The goal is a mean nearest-neighbour distance of 2.0045 Å for Mn3ZnN (Pm-3m), within 0.0020 Å. We vary the biaxial strain in the (001) plane and calculate with PBEsol in Quantum ESPRESSO. Calculations are available only at -3, -2, -1 and 0 %.

The first run, at 0 %, gives 2.0178 Å. The current result is too high. It is known that stretching a crystal usually moves its atoms apart. The search therefore moves to −1 %, which gives 2.0032 Å. This is within the tolerance of the target, so the search stops.